# Finding the pressure that gives YB2 (P6/mmm) the wanted minimum optical phonon frequency

For YB2 (P6/mmm), I look for the pressure that brings the minimum optical phonon frequency to 359 cm⁻¹, with a tolerance of 1 cm⁻¹. Each run is a PET-OMAD-S calculation in UPET 0.3.1. The settings at which I am able to carry out runs are 0, 4, 8 and 12 GPa.

The first run, at 0 GPa, gives 349 cm⁻¹.

At the extreme setting I started from, the result was too low. With just one direction left open, 8 GPa is next, and it gives 359 cm⁻¹. This is within the tolerance, so the search ends here.